# Si5C7 (Amm2): adjusting the pressure to set the change in volume per atom

The question is at which pressure the change in volume per atom of Si5C7 (Amm2) reaches -5.10 %, within 0.20 %. I answered it with LDA calculations in CP2K. We can run the calculations at 0.5, 1, 1.5 and 2 GPa and at no other setting.

A first calculation at 2 GPa returns -6.81 %. The first result, taken at the outermost setting, was under the target. The search can only move one way from there, so 1.5 GPa followed, giving -5.18 %. With this result inside the tolerance, the search is complete after two runs.